## Search over strain along [11-20] under uniaxial stress for a set transverse strain in V2N (P-31m)

At what strain along [11-20] under uniaxial stress does the transverse strain of V2N (P-31m) reach 0.15 %, within 0.03 %? Calculations with GFN1-xTB in tblite answer this. Calculations can be run at -1, -0.5, +0.5 and +1 % and at no other settings.

Starting at -1 % gives a value of 0.30 %. The last result was too high. The choice of the next setting follows from the fact that a crystal that is stretched in one direction usually shrinks across it. That setting is -0.5 %. It yields 0.15 %. That is within the allowed distance from 0.15 %. The search is complete.